# Target band gap of KAuSeO6 (P312): search over the pressure

This search seeks the pressure for which the band gap of KAuSeO6 (P312) equals 1.608 eV within 0.007 eV. All runs are PBE calculations in ABINIT 10.8.3. Only the settings 0, 4, 8 and 12 GPa are available for calculation.

At 0 GPa, the first run yields 1.485 eV. A value that is too low at the end of the range leaves only one direction open. This was the case for the first run. The next run used 8 GPa. The calculation gave 1.611 eV. The deviation from 1.608 eV is within the tolerance. In total, the search took two runs. Interpolation between the runs puts exactly 1.608 eV at about 7.81 GPa.